Matching a wanted ionisation energy within films that contain sulfur

The aim is to find, among 14 films that contain sulfur, one whose ionisation energy comes to 4.86 eV, within 0.07 eV. I ran PBE+D3(BJ) in CP2K 2026.2 for one candidate at a time. I took the crystal structures as relaxed with PBE and did not relax them again.

Earlier calculations give the band gap for all candidates. I list them below.

```
candidate        crystal structure                    film  band gap (eV)
Cs2C2SN2O(100)                   –   8 Å, O at the surface          4.145
CsCSN(100)                       –   8 Å, S at the surface          4.026
Cs2TeC2SN2(100)                  –  8 Å, Te at the surface          3.575
ZnHgS2(11-20)                  R3m                   6.0 Å          1.519
Cs2SeC2SN2(100)                  –  8 Å, Se at the surface          3.804
Ga2CS(11-20)                   R3m                   7.0 Å          0.982
KSbS2(001)                    C2/c                  11.9 Å          1.450
CsGaS2(001)                   C2/c                   8.3 Å          2.569
K2Ge2CS(11-20)                P3m1                   7.0 Å          0.425
La4S5O(010)                     Cm                   4.3 Å          2.353
CuInS2(11-20)                 P3m1                   7.9 Å          0.352
Zn5TeSe2S2(100)              I-4m2                   6.1 Å          1.468
AgGaS2(110)                  I-42d                   6.1 Å          1.914
LaCuSO(100)                 P4/nmm                   4.0 Å          1.429
```

In my earlier results for films that contain sulfur, those with a larger band gap mostly also have a higher ionisation energy. I used this to guide the choice, but only within films that contain sulfur. First I calculated AgGaS2(110) and got 6.05 eV. That is too high, so I moved to a crystal with a smaller band gap: K2Ge2CS(11-20), at 0.425 eV. It gave 1.66 eV. From a linear estimate through the last two results, the target lies near a band gap of 1.510 eV. The closest remaining candidate is ZnHgS2(11-20), at 1.519 eV. It gave 5.93 eV. A linear estimate from the last two results points to a band gap of about 1.245 eV. Among those left, LaCuSO(100) with 1.429 eV comes closest, and its result was 4.29 eV. Too low. I picked Zn5TeSe2S2(100) next, with a larger band gap of 1.468 eV, and obtained 5.22 eV. Too high. I picked KSbS2(001) next, with a smaller band gap of 1.450 eV, and obtained 4.86 eV. With this result within the tolerance, the search is over after six runs, and this is the crystal I was after.